## Selection among crystals that contain boron by minimum direct gap

This search looks for a crystal with a minimum direct gap of 1.66 eV, within 0.10 eV, among 16 crystals that contain boron. Each candidate is calculated separately with rVV10 as implemented in Quantum ESPRESSO.

Values of formation energy for the candidates, as obtained in earlier calculations, are collected below.

```
candidate    structure  formation energy (eV/atom)
AlGaB2As4         Pmm2                       0.382
AlGaB2P4          Pmm2                       0.101
BN                 R3m                      -1.336
BN                Fmm2                      -1.334
B6SbN5             R32                      -0.339
B6PN5              R32                      -0.861
BP                Fmm2                      -0.066
GaInBN3           Amm2                      -0.018
AlB2PN2             Cm                      -0.605
AlGaBN3           Amm2                      -0.598
AlGaB2N4          Pmm2                      -0.692
BP         zinc blende                      -0.431
BN               P-6m2                      -1.344
BN            P6_3/mmc                      -1.334
ScGaBN3           Amm2                      -0.580
BP               P-6m2                      -0.071
```

The selection relies on a trend seen in earlier results for crystals that contain boron: a higher formation energy mostly accompanies a smaller minimum direct gap.

Starting with ScGaBN3, the calculated minimum direct gap is 1.32 eV. The result is too low. The next candidate therefore has a lower formation energy: AlGaB2N4, at -0.692 eV/atom, which gives 2.40 eV. From the last two results, a linear estimate locates the target at a formation energy of about -0.615 eV/atom. AlB2PN2, at -0.605 eV/atom, is the closest candidate left and gives 1.65 eV. With this result the target of 1.66 eV is met within the tolerance, and the search among the crystals ends here.